At which share of La replaced by Y does the extinction coefficient at 193 nm of LaLuO3 (Pnma) reach 1.137 within 0.006? Determined by calculations with PBEsol in VASP. Calculations can be run at 0, 50, 75 and 100 % and at no other settings.

At 75 %: 1.075.

The value is too low, and the direction is not yet known. A second run at 100 % gives 1.134.

That matches 1.137 within tolerance, and the search stops here, after two runs.